I sought, among 16 crystals of space group P4/nmm, a crystal with an electronic permittivity of 3.806 within 0.100. The electronic permittivity was computed with PBEsol in VASP 6.6.1, one candidate at a time. Earlier calculations provide the minimum direct gap of every candidate, and I collect them here.

| candidate | minimum direct gap (eV) |
|---|---|
| PbClF | 3.4 |
| BaCuSF | 1.5 |
| BaLiTeF | 2.6 |
| BaCuSeF | 1.3 |
| RbKS | 2.2 |
| SrMgF4 | 5.8 |
| Na2InH4ClO4 | 3.4 |
| PbBrF | 2.5 |
| CsCuCl2 | 1.8 |
| CaIF | 4.1 |
| CsLiCl2 | 5.4 |
| LaClO | 4.0 |
| CaClF | 5.5 |
| BaSrF4 | 6.8 |
| CsLaMoO5 | 3.2 |
| MgPbO2 | 1.8 |

My choice is guided by earlier results for crystals of space group P4/nmm, in which those with a larger minimum direct gap mostly show a lower electronic permittivity.

1. A first calculation, for BaSrF4, gives 2.357.
2. As the value is too low, I went on to CsLiCl2, whose minimum direct gap of 5.4 eV is smaller. The calculation gives 2.753.
3. Too low. The next choice is therefore CaIF, with a smaller minimum direct gap of 4.1 eV. Its result is 3.857.

This crystal is the one sought, and three runs were enough to find it.